**Finding the number of layers that gives MoS2 (P6_3/mmc) a chosen ionisation energy**

Our question concerns MoS2 (P6_3/mmc): which number of layers yields an ionisation energy of 5.40 eV within 0.03 eV? We proceed by running r2SCAN calculations in VASP. Note for reference: the atomic positions and cells were relaxed with PBE+D3(BJ) before these calculations were run. Since calculations could be done at 1, 2, 3 and 5 layers only, the question must be answered among these values.

Starting at 1 layer, we find 6.11 eV. The first run used a setting at the end of the available range, and its result was too high. Only settings on one side therefore remain, and the next to try is 2 layers, which gives 5.60 eV. That was in the right direction but fell short, so the next run is at 3 layers, further along, which gives 5.47 eV. We are closer but not there yet. Going further, to 5 layers, yields 5.40 eV. This lies within the tolerance, so 5.40 eV counts as reached after four runs in total.

All of the calculations mentioned so far appear below, listed in the order in which they were run.

\begin{tabular}{lr}
\hline
layers & ionisation energy (eV) \\
\hline
1 & 6.11 \\
2 & 5.60 \\
3 & 5.47 \\
5 & 5.40 \\
\hline
\end{tabular}